The goal is to find the strain along [110] under uniaxial stress at which the volume per atom for Nb3Sb (Pm-3n) comes to 18.405 Å³, within 0.010 Å³. I ran PBE calculations in GPAW 26.7.0 at several settings. The calculations can only be done at -1, 0, +1 and +2 %. Any answer has to come from that set.

The first setting tried is 0 %, which gives 18.449 Å³. As the value is too high and stretching a crystal usually gives it more volume, the search shifts to -1 %. That run gave 18.378 Å³. That's where the search stops, with no setting inside the tolerance. The target, 18.405 Å³, lies between what -1 % and 0 % give, and those two are neighbours. -1 % is the closer of the pair at 18.378 Å³, and linear interpolation puts the crossing near -0.6 %.